Target: a volume per atom of 14.89 Å³ within 0.20 Å³, among 9 crystals that contain iron. Each candidate was calculated individually with PET-OMAD-S using UPET.

Each candidate is listed below with its mean atomic mass, which was available before the search.

| candidate | structure | mean atomic mass (u) |
|---|---|---|
| FeAs2 | Pnnm | 68.6 |
| Sr2FeH6 | Fm-3m | 26.3 |
| HfFe2MoSb2 | R3m | 104.9 |
| Al3Fe | Cu3Au type | 34.2 |
| Fe2GeSeS2 | Pc | 54.6 |
| NbVFe2Sb2 | P-4m2 | 83.2 |
| NbFeAs | half-Heusler | 74.6 |
| VFeSb | half-Heusler | 76.2 |
| FeB4 | Pnnm | 19.8 |

Within crystals that contain iron, earlier results link a higher mean atomic mass to a larger volume per atom in most cases. The candidates were chosen on this basis. The first candidate is VFeSb, with a volume per atom of 15.61 Å³. The result is too high. The next candidate, FeAs2, has a lower mean atomic mass (68.6 u) and gives 14.77 Å³. With this result within the tolerance, the search is complete. It required two runs.